Mo (bcc): share of Mo replaced by W required for a given Debye temperature

At which share of Mo replaced by W does the Debye temperature of Mo (bcc) come to 401.6 K, within 4.0 K? This is determined by calculations with PET-OMAD-S in UPET 0.3.1. Only 0, 25, 50, 75 and 100 % are available as settings for the runs.

The first run, at 75 %, gives 341.7 K. The value falls short of the target. To establish which way to go, a run at 50 % follows. It gives 358.8 K.

The change was in the right direction but too small, so 25 % is run next and gives 375.5 K. Correct direction, insufficient step. Continuing to 0 % gives 401.1 K. The search ends here, since the result is close enough to the target. Total: four runs.

The following table records each of the runs above in the sequence in which they were made.

```
share replaced (%)  elastic Debye temperature (K)
75                                          341.7
50                                          358.8
25                                          375.5
0                                           401.1
```